**How the lattice parameter c of TiTe (WC type) responds to share of Ti replaced by Hf**

This search looks for the share of Ti replaced by Hf that brings the lattice parameter c of TiTe (WC type) to 3.653 Å. A deviation of up to 0.020 Å is accepted. All runs use PBEsol in the unnamed plane-wave code. Runs were possible only at the settings 0, 33.3, 50, 83.3 and 100 %.

The first run, at 100 %, gives 3.852 Å. Since the first setting lies at one end of the range, a result that is too high leaves only one side open. The search moves to 50 %. This run gives 3.733 Å. The last change helped but was not enough. The next setting is 33.3 %, which gives 3.692 Å. The direction was right, but the step was too small. A run at 0 % goes further and yields 3.615 Å. The target of 3.653 Å is not reached within the tolerance by any available setting. It lies between the results of the neighbouring settings 0 % and 33.3 %. The nearer result is 3.615 Å, obtained with 0 %. A linear estimate places the target at about 16 %.

All runs are collected in the following table. They appear in the order in which they were carried out.

| share replaced (%) | c (Å) |
|---|---|
| 100 | 3.852 |
| 50 | 3.733 |
| 33.3 | 3.692 |
| 0 | 3.615 |